A density of 3.439 g/cm³, to within 0.200 g/cm³, is sought among 11 crystals that contain magnesium. One candidate at a time is calculated with PET-OMAD-S in UPET 0.3.1. The mean atomic mass of each candidate is already known and is listed below.

| candidate | structure | mean atomic mass (u) |
|---|---|---|
| Mg4SiPb | P4/mmm | 55 |
| Mg3SeS2 | P3m1 | 36 |
| Mg2SiO4 | Imma | 20 |
| MgS | NiAs type | 28 |
| MgHf2CdO6 | Pmn2_1 | 59 |
| MgZn3O4 | Amm2 | 36 |
| MgZn | CsCl type | 45 |
| MgZn3Te4 | I-42m | 91 |
| La6MgZn | P4/mmm | 115 |
| Mg3ZnSe3S | Cm | 51 |
| MgTa2O6 | P4_2/mnm | 54 |

Among crystals that contain magnesium, those with a higher mean atomic mass have mostly been found to have a higher density as well. The choice is guided accordingly.

A first calculation is made for MgS, giving 2.674 g/cm³. Since the result is too low, a higher mean atomic mass is required. The candidate Mg3SeS2 (36 u) gives 2.524 g/cm³. With Mg3SeS2, the distance to the target increases, so the mean atomic mass cannot be the only relevant quantity. The search is carried on. Since the result is too low, a higher mean atomic mass is required. The candidate Mg3ZnSe3S (51 u) gives 3.483 g/cm³. The search is ended here, since this crystal is the one sought. It was found after three runs.